The target was a band gap of 2.43 eV, within 0.10 eV, among 10 crystals of space group Pmm2 that contain oxygen. Calculations used SCAN in GPAW, one candidate at a time. All structures were taken from prior relaxations with PBEsol.

Known values of the mean atomic mass for the candidates were as follows.

| candidate | mean atomic mass (u) |
|---|---|
| NaLiCdSiO4 | 29 |
| BaHf2PbO6 | 80 |
| BaTi2PbO6 | 54 |
| Li2CdSiO4 | 27 |
| Zr2HfNbO8 | 48 |
| BaZr2PbO6 | 62 |
| Na2CdSiO4 | 31 |
| TiSnPb2O6 | 68 |
| RbLiTa2O6 | 55 |
| BaSrHfTiO6 | 55 |

Earlier data on crystals of space group Pmm2 that contain oxygen linked a higher mean atomic mass with a larger band gap in most cases. This relation, limited to crystals of space group Pmm2 that contain oxygen, directed the search. The search began with BaSrHfTiO6, which gave 3.00 eV. Too high. A lower mean atomic mass was sought, and Zr2HfNbO8, at 48 u, gave 0.00 eV. A straight line through the last two results put the target at a mean atomic mass of about 54 u. Of the remaining candidates, BaTi2PbO6 came nearest (54 u) and gave 2.46 eV. The match was found here, after three runs.